Calculations with PBEsol in Quantum ESPRESSO are used to find the pressure at which the maximum zone-centre phonon frequency without LO shift of BeSO4 (I-4) equals 1114.0 cm⁻¹ to within 0.5 cm⁻¹. Only the settings 0, 1.5, 3 and 4.5 GPa were available for the runs.

First, 4.5 GPa is tried, giving 1123.7 cm⁻¹. A value that is too high at an end of the range leaves just one direction to go. So the search moves to 3 GPa. This run gives 1120.6 cm⁻¹. Linear estimation from the last two runs gives about -0.2 GPa. Of the available settings, 0 GPa lies nearest, and it yields 1114.0 cm⁻¹. Since this result is close enough to the target of 1114.0 cm⁻¹, the search ends.